Selection among crystals that contain titanium by minimum direct gap

The question is which of 10 crystals that contain titanium has a minimum direct gap of 1.6 eV, within 0.1 eV. The minimum direct gap is calculated for one candidate at a time with PBE+U in SIESTA 5.4.2. The structures used here come from an earlier relaxation with LDA. The following table lists each candidate with its mean atomic mass.

| candidate | structure | mean atomic mass (u) |
|---|---|---|
| Li2TiMoO6 | R-3 | 25 |
| LiLaTi2O6 | Pmm2 | 34 |
| La2Ti3Ag2O10 | I4/mmm | 47 |
| ZrTiMn2O6 | R3 | 34 |
| TiSiO4 | Cmmm | 23 |
| HfTi2Pb3O9 | Cmmm | 69 |
| Ti2SnPb3O9 | Cmmm | 65 |
| NaLaTi2O6 | P4/mmm | 35 |
| HfTi3O8 | P2/m | 38 |
| TiMn2SnO6 | R3 | 37 |

This search draws on earlier results for crystals that contain titanium. In those, the minimum direct gap was mostly larger when the mean atomic mass was higher. The next candidate is chosen accordingly. Candidate one is Li2TiMoO6. The calculated value is 2.0 eV. The target is lower. Hence TiSiO4 is tried, whose mean atomic mass is lower at 23 u. Its value is 1.5 eV. This crystal meets the target of 1.6 eV. The search ends here.